Target for Ba2ZrTiO6 (Pmm2): a density of 6.163 g/cm³, within 0.005 g/cm³. I change the strain along [100] under uniaxial stress and calculate each setting with PBEsol in VASP. The settings open to me are -1.6, -0.8, 0, +0.8 and +1.6 %, and nothing else.

First setting tried: +0.8 %. Result: 6.088 g/cm³.

Result is too low. From physics, stretching a crystal usually lowers its density. Next I ran 0 %, and it gave 6.114 g/cm³.

The last two runs, joined by a straight line, point to about -1.51 %. The closest I can take is -1.6 %, which gives 6.161 g/cm³.

This is within tolerance, so the search ends after three runs.